We are looking among 15 crystals that contain sulfur for one with a minimum direct gap of 1.4 eV, to within 0.1 eV. Each candidate is calculated separately with r2SCANh in VASP 6.6.1. Before these calculations, all structures had been relaxed with PBEsol.

We have the mean atomic mass for all candidates in hand. Here it is.

| candidate | structure | mean atomic mass (u) |
|---|---|---|
| CdS | zinc blende | 72.23 |
| BaS | rock salt | 84.70 |
| CdS | rock salt | 72.23 |
| KLiS | P6_3/mmc | 26.03 |
| CaS | rock salt | 36.07 |
| ScAuTeS | Pmm2 | 100.40 |
| Na2S3 | Cmc2_1 | 28.43 |
| RbLiS | P6_3/mmc | 41.49 |
| Ge2SeSO6 | Pm | 35.23 |
| Zn2Pb2TeSe2S | P3m1 | 107.85 |
| Au2BiS3 | P2_1/c | 116.52 |
| Mg5ZnS6 | Cmmm | 31.61 |
| Zn2Cd2TeSe2S | P3m1 | 84.15 |
| CsLiS | P6_3/mmc | 57.30 |
| SrS | rock salt | 59.84 |

Earlier results tell us that for crystals that contain sulfur, the minimum direct gap is mostly smaller when the mean atomic mass is higher. That guides the choice here.

Our first calculation is for Ge2SeSO6: 3.9 eV.

That is too high, so next we take a crystal with a higher mean atomic mass: Zn2Pb2TeSe2S, whose mean atomic mass is 107.85 u. It gives 2.0 eV.

The result is above the target. We move to a higher mean atomic mass and pick Au2BiS3 (116.52 u), which gives 1.4 eV.

The result lies within the tolerance, so this crystal is the one we wanted.